# CuSbS2 (Pnma): finding the strain along [001] under uniaxial stress that gives a chosen uniaxial stress

The task is to find the strain along [001] under uniaxial stress that gives CuSbS2 (Pnma) a uniaxial stress of 0.421 GPa, to within 0.050 GPa. The uniaxial stress is calculated with PET-OMat-S in UPET 0.3.1. The available runs are limited to -1, -0.5, +0.5 and +1 %.

A first calculation at −0.5 % gives −0.274 GPa.

The current value is too low. Since more stretching needs more tensile stress, the setting should move accordingly. The next run uses +1 %. Its value is 0.448 GPa. The result falls within the tolerance around the target. The search is complete after two runs.